### Choosing from crystals of space group R3m by maximum zone-centre phonon frequency without LO shift

Which of 8 crystals of space group R3m has a maximum zone-centre phonon frequency without LO shift of 642 cm⁻¹, within 10 cm⁻¹? I calculated the maximum zone-centre phonon frequency without LO shift for one candidate at a time, using PBE in VASP.

For each candidate, the bulk modulus is known from previous calculations:

| candidate | bulk modulus (GPa) |
|---|---|
| GeTe | 33 |
| Si6SnPb | 65 |
| CsLaNF | 49 |
| Al2SbAs | 56 |
| Ta3C2 | 270 |
| Ga2CS | 75 |
| Al4Sb2AsP | 59 |
| ZnCdSeS | 55 |

For crystals of space group R3m, earlier results show a higher maximum zone-centre phonon frequency without LO shift mostly in those with a higher bulk modulus. The search follows this. The first candidate is Al2SbAs, with a maximum zone-centre phonon frequency without LO shift of 346 cm⁻¹. That is too low, so the next candidate has a higher bulk modulus: Ta3C2, at 270 GPa. It gives 648 cm⁻¹. This crystal is the one being sought, so the search ends after two runs.